The volume per atom of crystals that contain zirconium and the search for a target value

Which of 11 crystals that contain zirconium has a volume per atom of 10.6 Å³, within 0.3 Å³? The volume per atom is calculated with LDA in SIESTA, one candidate at a time. Each candidate comes with a known mean atomic mass:

```
candidate    structure  mean atomic mass (u)
Zr3GeO8           Amm2                 39.52
Zr3Ge2Sn3C4       P3m1                 68.59
Zr2Ni           I4/mcm                 80.38
Ca2ZrPbO6       P4/mmm                 47.46
Ba2ZrTaO6        Fm-3m                 64.28
Zr5TiN6           C2/m                 49.00
ZrHfSn2O6       P4/mmm                 60.31
ZrCu2P2          P-3m1                 56.05
ZrTiSn2Te8        P2/m                116.44
Ba3Zr2O7        I4/mmm                 58.87
ZrHfTiN3          P3m1                 59.93
```

For crystals that contain zirconium, earlier results show that the volume per atom is mostly larger when the mean atomic mass is higher, so the next candidate is chosen with that in mind. The search starts with ZrTiSn2Te8, which gives 28.9 Å³. That lies above the target. Choosing a lower mean atomic mass leads to Zr3GeO8, at 39.52 u, which gives 10.7 Å³. It is therefore the crystal that was sought, and no further candidates need checking.